This search finds the biaxial strain in the (100) plane for which Si7Ge8Sn (Pm) reaches an in-plane stress of 2.6 GPa, with a tolerance of 0.3 GPa. Runs use PET-OMat-S in UPET 0.3.1. The available settings are limited to -2, -1, +1 and +2 %. No other values can be run.

The search begins at -2 %, with a result of -3.0 GPa.

More stretching needs more tensile stress. As the value is too low, -1 % is the next setting to try. It gives -1.5 GPa.

The last two runs, joined by a straight line, meet the target at roughly +1.7 %. The next run is at +2 %: 2.6 GPa.

The target is met within the tolerance, which ends the search.